The aim was to find the biaxial strain in the (0001) plane at which Sn3TeSe5 (R3) attained a maximum zone-centre phonon frequency without LO shift of 236.1 cm⁻¹ within 0.8 cm⁻¹. Calculations were performed with r2SCAN+rVV10 in the unnamed plane-wave code. Only the settings -1.5, -0.75, 0, +0.75 and +1.5 % were available for the calculations.

We started at 0 % and obtained 240.6 cm⁻¹.
As the value lay above the target and its dependence on the setting was not yet known, a second point at +0.75 % was calculated. It gave 236.6 cm⁻¹.
This met the target of 236.1 cm⁻¹ within the tolerance, completing the search after two runs.